The aim is to find the thickness of a film with (0001) faces at which In2O3 (R-3c) has an electron affinity of 5.13 eV, to within 0.02 eV. Calculations were carried out with PBEsol in Quantum ESPRESSO 7.5. Only the following settings can be computed: 4.8, 9.7, 14.5 and 19.3 Å.

The search begins at 19.3 Å, where the result is 5.24 eV. The value from the first run, taken at an end of the range, was too high. Since the search cannot go further in that direction, it proceeds to 9.7 Å, where the value is 5.09 eV.

The next setting, 14.5 Å, lies between 9.7 Å and 19.3 Å, whose results straddle the target. It gives 5.14 eV. This value meets the target within the tolerance, and the search is therefore complete.